Tuning the mean nearest-neighbour distance of LaSe (rock salt) by share of Se replaced by P

For LaSe (rock salt), we look for the share of Se replaced by P that gives a mean nearest-neighbour distance of 2.9911 Å within 0.0006 Å. The mean nearest-neighbour distance is calculated with PBEsol, using VASP. For this question, the set of allowed settings is fixed: 0, 25, 50, 75 and 100 %.

Starting at 50 %, the calculation gives 2.9929 Å. The value is above the target. With only one run we cannot tell which way to move, so we try 25 %. The result is 3.0020 Å. The result moved away from the target. So we go to the other side, to 75 %, and get 2.9914 Å. This lies within the tolerance around the target, and the search is complete after three runs.